### Candidates for a given maximum atomic orbital moment among point defects in crystals that contain oxygen

It is to be found which of 12 point defects in crystals that contain oxygen reaches a maximum atomic orbital moment of 0.137 μB to within 0.006 μB. For this, PBEsol+SOC calculations in VASP 6.6.1 are run on one candidate at a time. Relaxation of the crystal structures was carried out earlier with r2SCAN. Below, the candidates are listed together with their maximum atomic spin moment, known from earlier calculations.

| candidate | crystal structure | defect | max. spin moment of an atom (μB) |
|---|---|---|---|
| Si2N2O | Cmc2_1 | V-doped, cell of 40 atoms | 0.92 |
| CoPdO2 | R-3m | Co-on-Pd antisite, cell of 28 atoms | 1.60 |
| GeNi2O4 | spinel | Br-doped, cell of 28 atoms | 1.53 |
| Mg6NiO8 | Fm-3m | O vacancy (6-fold site), cell of 59 atoms | 0.35 |
| Mn3WO6 | R-3 | Mo-doped, cell of 40 atoms | 4.37 |
| Cu2GeO4 | I4_1/amd | Si-doped, cell of 28 atoms | 0.55 |
| AlWO4 | C2/m | Fe-doped, cell of 48 atoms | 1.01 |
| LiNbO3 | R-3 | Ni-doped, cell of 40 atoms | 1.06 |
| SrMoO4 | I4_1/a | Ti-doped, cell of 24 atoms | 0.52 |
| Mg4NiO5 | C2/m | Ga-doped, cell of 50 atoms | 1.42 |
| BaZrO3 | cubic perovskite | As-doped, cell of 40 atoms | 0.31 |
| BaRuO3 | P6_3mc | 25% Fe | 1.50 |

For point defects in crystals that contain oxygen, it is known from earlier results that a larger maximum atomic spin moment mostly goes with a larger maximum atomic orbital moment. Candidates are chosen with this in mind.

A first calculation was made for Br-doped GeNi2O4, giving 0.149 μB.

That is too high, so the next candidate should have a smaller maximum atomic spin moment: Ga-doped Mg4NiO5, with a maximum atomic spin moment of 1.42 μB. It gives 0.138 μB.

Since this crystal meets the target, it is taken as the result of the search, which required two runs.